Which of 8 point defects in crystals that contain gold has a change in volume per atom of -1.0 %, within 0.1 %? I calculated the change in volume per atom with PBEsol in SIESTA 5.4.2, one candidate at a time.

Earlier calculations already give the distance to the site's neighbours of each candidate, and I have collected them in the table below.

| candidate | crystal structure | defect | mean distance to neighbours (Å) |
|---|---|---|---|
| CaAuAs | P6_3/mmc | 12.5% La | 3.227 |
| In2AuSn2 | Aea2 | 25% Zn | 2.851 |
| CuAu5Sn6 | R-3 | 20% Zn | 2.801 |
| CuAuSn2 | P3m1 | 5.56% Pb | 2.853 |
| MnAuSb | half-Heusler | 25% Co | 2.741 |
| CuAu2Sn3 | Cmc2_1 | 8.33% As | 2.758 |
| Au5Sn | R32 | 20% Pd | 2.905 |
| InAu3 | Pmmn | 25% Sn | 2.971 |

Among point defects in crystals that contain gold, earlier results suggest that a larger distance to the site's neighbours mostly goes with a larger change in volume per atom. That gave me a way to choose.

First up is CuAuSn2 with 5.56% Pb, with a change in volume per atom of 0.5 %.

The value is too high, so the next candidate has a smaller distance to the site's neighbours: MnAuSb with 25% Co, at 2.741 Å, giving -1.9 %.

A straight line through the last two results puts the target at a distance to the site's neighbours of about 2.783 Å. Of the remaining candidates, CuAu5Sn6 with 20% Zn comes nearest (2.801 Å), and it gives -1.0 %.

So this is the crystal the search was meant to find.